Calculations with PET-MAD-S 1.6 in UPET were used to determine at which biaxial strain in the (001) plane the mean nearest-neighbour distance of Si2GeSn (P-4m2) comes to 2.489 Å, within 0.002 Å. Runs are available at -2, -1, 0, +1 and +2 % and at no other settings, which means the setting in question can only be one of these.

The first run, at 0 %, gives 2.478 Å. It is known that stretching a crystal usually moves its atoms apart. With the current value too low, this pointed the search toward +1 %, and the run there gave 2.488 Å. This satisfies the tolerance, and the search is complete.